Solving for share of Mg replaced by Zn: the lattice parameter a of MgO (rock salt)

For MgO (rock salt), we search for the share of Mg replaced by Zn at which the lattice parameter a equals 4.2558 Å within 0.0040 Å. All runs use SevenNet-0 in SevenNet 0.13.0. Runs are possible at 0, 25, 50, 75 and 100 %, and at no other setting.

We begin with 25 %. The result is 4.2782 Å. The value is too high. A single run cannot show the direction, so a second run at 50 % follows and gives 4.2985 Å. The value drifts away from the target, so we switch to 0 %. The result is 4.2547 Å. With this run the target 4.2558 Å is met within the tolerance. The search is complete after three runs.

The table lists every run described above, in the order in which we make them.

| share replaced (%) | a (Å) |
|---|---|
| 25 | 4.2782 |
| 50 | 4.2985 |
| 0 | 4.2547 |